**Locating the biaxial strain in the (001) plane at which TiAl (P4/mmm) attains a target Fermi velocity**

For TiAl (P4/mmm), the biaxial strain in the (001) plane required for a Fermi velocity of 3.982 ×10⁵ m/s within 0.030 ×10⁵ m/s is located by successive r2SCAN runs in the unnamed plane-wave code. Calculations are available only at the following settings: -1.5, 0, +1.5 and +3 %.

The search starts at +1.5 %, giving 4.056 ×10⁵ m/s.

The result is above the target. A single run does not indicate the direction, so 0 % is tested next, giving 4.149 ×10⁵ m/s.

A straight line through the last two runs reaches the target at about +2.7 %. The nearest available setting, +3 %, gives 3.923 ×10⁵ m/s.

The search ends without a match. Adjacent settings +1.5 % and +3 % bracket the target of 3.982 ×10⁵ m/s, yet both results fall outside the tolerance. The nearest result is 3.923 ×10⁵ m/s, from +3 %, and a straight line between the two reaches the target near +2.3 %.